## Locating a crystal of specified density of states near the Fermi level among crystals that contain niobium

Candidates are drawn from 11 crystals that contain niobium, and for each in turn the density of states near the Fermi level is calculated with revPBE in GPAW 26.7.0. The aim is a value of 0.89 states/eV per atom, within 0.02 states/eV per atom. The geometries were taken from an earlier relaxation with PBE.

The following table gives the known mean atomic mass of every candidate.

| candidate | mean atomic mass (u) |
|---|---|
| Ta2NbO6 (P-3m1) | 61 |
| Hf2NbN3 (P-3m1) | 82 |
| YNbZnPt (Pm) | 111 |
| TiNbSi3Ge (C2) | 50 |
| TiNb2CN2 (P-3m1) | 46 |
| TaNb2P3 (Immm) | 77 |
| Nb3AlN4 (Pm-3m) | 45 |
| Nb2Cu (P4/mmm) | 83 |
| NbCu (R-3m) | 78 |
| TaNb2N3 (Immm) | 68 |
| Nb3VN4 (Pm-3m) | 48 |

Among crystals that contain niobium, a higher mean atomic mass has mostly gone with a higher density of states near the Fermi level in earlier results, and the choice is guided by this.

For Hf2NbN3, the first candidate, the density of states near the Fermi level comes out at 0.32 states/eV per atom.

With the result below the target, YNbZnPt follows, having a mean atomic mass of 111 u, which is higher. Its result is 0.90 states/eV per atom.

That result is within the tolerance, and this crystal is therefore the one sought.